## A search by elastic constant C13 among crystals of space group R3 that contain sulfur

We search 8 crystals of space group R3 that contain sulfur for one whose elastic constant C13 equals 53 GPa within 2 GPa. Each candidate in turn gets a calculation with PET-OMat-S+D3(BJ) in UPET.

Earlier calculations give the mean nearest-neighbour distance of each candidate, as the following table lists.

| candidate | mean nearest-neighbour distance (Å) |
|---|---|
| AlIn3S6 | 2.46 |
| Li2ZrSO6 | 1.77 |
| AlGa2InS6 | 2.40 |
| AlGaIn2S6 | 2.42 |
| Sn3SeS5 | 2.59 |
| Sn3Se5S | 2.67 |
| Hf3SeS5 | 2.55 |
| Sn3Se4S2 | 2.66 |

Earlier results for crystals of space group R3 that contain sulfur guide the search. In these crystals, the elastic constant C13 is mostly lower when the mean nearest-neighbour distance is larger.

We begin with Sn3SeS5 and obtain 12 GPa. The result lies below the target. We therefore turn to AlGa2InS6, whose mean nearest-neighbour distance of 2.40 Å is smaller, and obtain 52 GPa. So the search ends here, with the crystal it looks for.